## Search for a specific density of states near the Fermi level among crystals of space group P-6m2

The question is which of 11 crystals of space group P-6m2 has a density of states near the Fermi level of 1.295 states/eV per atom, within 0.050 states/eV per atom. The density of states near the Fermi level was calculated for one candidate at a time, with optB86b-vdW in VASP. Before these calculations, the structures were relaxed with a different method, PBE. Below, the candidates are listed with their mean atomic mass, known in advance.

| candidate | mean atomic mass (u) |
|---|---|
| Li6SeC | 16.58 |
| Li6CS | 10.71 |
| Li6CO | 8.71 |
| Co4PtGe | 83.91 |
| TiCo4Ge | 59.37 |
| Co4GeSn | 71.18 |
| Co4SiGe | 56.07 |
| Cd3Ge3B2C2 | 60.08 |
| Ti7Nb2 | 57.88 |
| Zr7Nb2 | 91.60 |
| Hf7Nb2 | 159.47 |

As a guide, earlier results for crystals of space group P-6m2 suggest that a higher mean atomic mass usually goes with a higher density of states near the Fermi level, and candidates are chosen on that basis.

1. For the first candidate, Co4SiGe, the density of states near the Fermi level comes out as 1.018 states/eV per atom.
2. The value is too low. Moving to a higher mean atomic mass, the next candidate was Co4PtGe, with 83.91 u, and it gave 1.264 states/eV per atom.

That matches the target of 1.295 states/eV per atom, so this crystal is the one looked for.